Among 9 crystals of space group P-4m2, we seek one with an effective hole mass of 0.12 mₑ ± 0.03 mₑ, computing candidates in turn with PBE+D3 using CP2K.

Each candidate's band gap, taken from earlier calculations, is listed in the table.

```json
[
  {"candidate": "B2PN", "band gap (eV)": 0.532},
  {"candidate": "Ca4Te3Se", "band gap (eV)": 2.346},
  {"candidate": "CdHgI4", "band gap (eV)": 1.474},
  {"candidate": "CdZnS2", "band gap (eV)": 1.400},
  {"candidate": "LiAlBr4", "band gap (eV)": 0.545},
  {"candidate": "CdHgBr4", "band gap (eV)": 1.736},
  {"candidate": "GaAlSb2", "band gap (eV)": 0.406},
  {"candidate": "Al2SbP", "band gap (eV)": 0.620},
  {"candidate": "Mg4Te3Se", "band gap (eV)": 2.079}
]
```

Earlier results show that crystals of space group P-4m2 with a larger band gap mostly have a larger effective hole mass. The selection follows this trend.

LiAlBr4 is tried first, with an effective hole mass of 0.50 mₑ.

The result exceeds the target. Next is GaAlSb2, with a smaller band gap of 0.406 eV, which yields 0.08 mₑ.

Joining the last two results by a straight line gives a band gap of about 0.419 eV for the target. B2PN, with 0.532 eV, is nearest and gives 0.28 mₑ.

The search ends without a match. The results so far and the guiding rule place the wanted band gap between 0.406 eV and 0.532 eV, but no untried candidate falls in this interval. The closest result is that of GaAlSb2, at 0.08 mₑ.